## Debye temperature across crystals of space group Cmmm: search for a target value

Sought here is a crystal among 10 crystals of space group Cmmm with a Debye temperature of 476.34 K, within 9.00 K. Values come from MACE-MPA-0 in MACE 0.3.16, one candidate at a time.

Each candidate's mean atomic mass is known in advance and listed below.

| candidate | mean atomic mass (u) |
|---|---|
| HfCr3N4 | 48.81 |
| InAsO4 | 42.29 |
| NbAl6Mo | 43.84 |
| Fe5Ni | 56.32 |
| Co3Ru | 69.47 |
| Fe4Co3Pd | 63.32 |
| TiNb | 70.39 |
| IrRuO4 | 59.55 |
| Mn7Co | 55.44 |
| CaZn3Cu2 | 60.55 |

Among crystals of space group Cmmm, earlier results show that a higher mean atomic mass mostly goes with a lower Debye temperature, and the choice follows this. The first candidate is InAsO4, and its Debye temperature comes out as 541.80 K. Since the result exceeds the target, HfCr3N4 follows, with a higher mean atomic mass of 48.81 u, and yields 477.48 K. That matches the target of 476.34 K, so this is the crystal the search was looking for. Total: two runs.